Among 15 films with (11-20) faces, we want one whose density of states near the Fermi level comes to 0.987 states/eV per atom, within 0.030 states/eV per atom. Calculations run one candidate at a time with PBEsol in the unnamed code.

Below is the mean nearest-neighbour distance of each candidate, as found in earlier calculations.

```
candidate         crystal structure                    film  mean nearest-neighbour distance (Å)
MnFeNiPt(11-20)                 R3m                   6.7 Å                                2.446
SiGe6C(11-20)                  P3m1                   7.6 Å                                2.233
VGe2(11-20)                  P6_222                   4.0 Å                                2.465
MgSc2N(11-20)              P6_3/mmc                   6.4 Å                                2.316
WSiC2(11-20)                   P3m1                   6.2 Å                                1.877
ZrCrCN(11-20)                  P3m1                   7.6 Å                                1.948
ZrWC2(11-20)                  P-6m2                   6.2 Å                                2.088
TiTaC(11-20)                   P3m1                   6.1 Å                                2.062
GeSn3C2(11-20)                 P3m1                   5.7 Å                                2.083
ThHg2(11-20)                      –  7 Å, Hg at the surface                                3.028
Zr3TiW2C6(11-20)                  –  9 Å, Ti at the surface                                2.142
TiNbCN(11-20)                   R3m                   4.6 Å                                2.077
Pr2SeO2(11-20)                P-3m1                   3.9 Å                                2.310
Si3C(11-20)                     R3m                   9.9 Å                                1.999
Sc2BiP(11-20)              P6_3/mmc                   7.6 Å                                2.631
```

To pick the next candidate, it helps that in earlier results for films with (11-20) faces, those with a larger mean nearest-neighbour distance mostly had a higher density of states near the Fermi level.

1. Our first calculation is for TiTaC(11-20) and gives 0.800 states/eV per atom.
2. Too low a value calls for a larger mean nearest-neighbour distance. The candidate Zr3TiW2C6(11-20), with 2.142 Å, is calculated next and gives 0.380 states/eV per atom.
3. This time the rule of thumb did not hold: Zr3TiW2C6(11-20) took us further from the target. So the mean nearest-neighbour distance is not all that matters here. The search goes on. Since the value falls short, we look for a larger mean nearest-neighbour distance and choose VGe2(11-20), with 2.465 Å. Its result is 0.710 states/eV per atom.
4. The linear estimate from the last two results is a mean nearest-neighbour distance of about 2.736 Å. We take Sc2BiP(11-20), at 2.631 Å the nearest one left, and get 0.691 states/eV per atom.
5. The step to Sc2BiP(11-20) went against expectations and away from the target. The mean nearest-neighbour distance alone does not decide the outcome, and we continue from here. As the result is too low, ThHg2(11-20) is calculated next, its mean nearest-neighbour distance of 3.028 Å being larger. It yields 0.987 states/eV per atom.

That matches the target of 0.987 states/eV per atom, and the search ends after five runs.